Our task is to find the shear strain between [110] and [001] at which CeO2 (fluorite) has a mean nearest-neighbour distance of 2.3540 Å, within 0.0020 Å. We shall do this by running RPBE calculations in GPAW. Only the following settings are available for the runs: 0, +1.5, +3 and +4.5 %.

A first run at +4.5 % returns 2.3387 Å. Because the first run was already at an extreme setting and came out too low, only settings in the other direction remain. We therefore move to +3 %, which gives 2.3546 Å. That is close enough to the target of 2.3540 Å, and we can stop. For the record, interpolation between the runs puts exactly 2.3540 Å at about +3.06 %.